The effective hole mass of crystals of space group Amm2 and the search for a target value

We searched 11 crystals of space group Amm2 for one with an effective hole mass of 0.9 mₑ, within 0.1 mₑ. Each candidate was calculated in turn with r2SCAN in VASP.

For each candidate, the band gap is known from earlier calculations, as shown in the following table.

| candidate | band gap (eV) |
|---|---|
| Li5PS4Cl2 | 3.2 |
| ScTaGe2O6 | 3.3 |
| NaLiTaNbSe6 | 1.0 |
| ZrSiPb2O6 | 2.8 |
| NaLiMg2F6 | 8.2 |
| Al10GaInAs12 | 1.7 |
| HfTiAl4O10 | 3.6 |
| NbPb2BiO6 | 2.0 |
| HfPbO3 | 3.1 |
| GaInAs2 | 0.3 |
| CaHf2PbO6 | 3.8 |

Among crystals of space group Amm2, a larger band gap mostly goes with a larger effective hole mass, according to earlier results. This trend guided the search. For NaLiMg2F6, the first candidate, the effective hole mass is 2.3 mₑ. The value is too high. The next candidate, HfTiAl4O10, has a smaller band gap of 3.6 eV and gives 1.1 mₑ. The linear estimate for the band gap is 2.8 eV. Among those left, ZrSiPb2O6 is closest, at 2.8 eV. Its value is 0.5 mₑ. A straight line through the last two results puts the target at a band gap of about 3.3 eV. Of the remaining candidates, ScTaGe2O6 comes nearest (3.3 eV). It gives 0.8 mₑ. Its value matches 0.9 mₑ within the tolerance, so this crystal is the one we looked for.